Using the strain along [100] under uniaxial stress to reach a target uniaxial stress for ScNbNi2 (Pm)

Using PBEsol in VASP 6.6.1, we will search for the strain along [100] under uniaxial stress at which the uniaxial stress of ScNbNi2 (Pm) comes to -1.21 GPa, allowing a deviation of 0.20 GPa. Keep in mind that runs can only be done at the following settings: -2.4, -1.2, +1.2 and +2.4 %.

At -2.4 %, the first run comes out at -2.16 GPa. So far the value is too low. Since more stretching needs more tensile stress, the next setting should lie on the side this points to, so we try +1.2 %. It gives 0.87 GPa. Next, we draw a straight line through the last two points. It meets the target near -1.3 %, so we run at -1.2 %, the closest setting, and get -1.14 GPa. This result is close enough to the target of -1.21 GPa, and the search stops here after three runs.